Target: effective hole mass of 0.41 mₑ, tolerance 0.01 mₑ. Candidates: 11 crystals that contain cadmium. Method: r2SCAN. Program: VASP. Calculations are made one candidate at a time.

Earlier calculations give the following values of minimum direct gap for the candidates.

| candidate | structure | minimum direct gap (eV) |
|---|---|---|
| MgZn2Cd2Te5 | R3m | 1.29 |
| In4CdP4S | R3m | 0.92 |
| Cd4HgTe5 | I-4 | 0.80 |
| Zn2CdHgTe2Se2 | Cmm2 | 0.57 |
| Cd3HgTe4 | R3m | 0.51 |
| ZnCd3SeS3 | Pm | 1.64 |
| Cd6TeS5 | C2 | 1.29 |
| Mg3Zn2CdS6 | Pm | 2.74 |
| Mg2ZnCd3S6 | P2/m | 1.44 |
| Cd3Se2S | R3 | 1.19 |
| CdZnS2 | R3m | 1.81 |

In earlier results for crystals that contain cadmium, crystals with a larger minimum direct gap mostly also had a larger effective hole mass, and this is used to direct the search. Run 1, Zn2CdHgTe2Se2: 0.15 mₑ. The value is too low. CdZnS2, with its larger minimum direct gap of 1.81 eV, is calculated next and yields 0.41 mₑ. This crystal is the one sought, and the search ends.